I looked for a crystal among 15 crystals of three elements whose band gap is 6.23 eV, allowing 0.20 eV either way, using GLLB-SC in GPAW on one candidate at a time. The geometries come from an earlier relaxation with PBE. I already have the mean atomic mass for all candidates, as follows.

```
candidate         structure  mean atomic mass (u)
Li2CO3                 C2/c                    12
TaNbO5                 P2/m                    51
BaZrO3     cubic perovskite                    55
Ga2AsP                  R3m                    61
Zn3SeS2                P3m1                    57
Ga3InN4              Pmc2_1                    48
BiSbSe3                  Cc                   114
HfWO5                  I4mm                    63
TaGaO4               Cmc2_1                    52
TiPtGe         half-Heusler                   105
Zr3HfO8                  P1                    48
Pb2SeS                 R-3m                   131
TaNbO5                 Immm                    51
RbBrO3                  R3m                    43
Al5InSb6               P31m                    82
```

Earlier results for crystals of three elements show that those with a higher mean atomic mass mostly have a smaller band gap. I use this to guide the choice. My first calculation is for Zn3SeS2. The result is 2.56 eV. That is too low, so I take a crystal with a lower mean atomic mass: Li2CO3, with 12 u. It gives 8.60 eV. Drawing a straight line through the two most recent results, the target corresponds to a mean atomic mass of roughly 30 u. Of the candidates left, RbBrO3 (43 u) is nearest, and its result is 6.35 eV. The result is close enough to 6.23 eV, which makes this the crystal I was after.